The search covers 12 crystals of space group P2/m. The goal is a mean nearest-neighbour distance of 2.43 Å, within 0.02 Å. Each candidate is calculated in turn with LDA in VASP.

The mean atomic mass of each candidate is already known:

\begin{tabular}{lr}
\hline
candidate & mean atomic mass (u) \\
\hline
GeSn3 & 107.19 \\
YScAl2N4 & 30.48 \\
WMo3 & 117.92 \\
ZrSnS4 & 56.36 \\
YAlIn2N4 & 50.19 \\
CuSbBr4 & 84.15 \\
YScIn2N4 & 52.44 \\
Ni3CuPt2 & 104.96 \\
Al7Co2Ni5 & 42.87 \\
Al3Cu2Ag & 52.65 \\
YScGa2N4 & 41.17 \\
YScB2N4 & 26.44 \\
\hline
\end{tabular}

The candidates are crystals of space group P2/m. In earlier results for such crystals, a higher mean atomic mass mostly went with a larger mean nearest-neighbour distance. This rule guides the search.

The first candidate is YScGa2N4. Its mean nearest-neighbour distance comes out at 2.17 Å. That is too low. The next candidate has a higher mean atomic mass. It is CuSbBr4, at 84.15 u, and it gives 2.61 Å. A straight line through the last two results reaches the target at a mean atomic mass near 66.57 u. The closest candidate still left is ZrSnS4 (56.36 u), which gives 2.54 Å. The result is above the target, so a crystal with a lower mean atomic mass comes next. This is Al7Co2Ni5, with 42.87 u. Its result is 2.44 Å. Its value meets the target of 2.43 Å. This is the crystal that was looked for.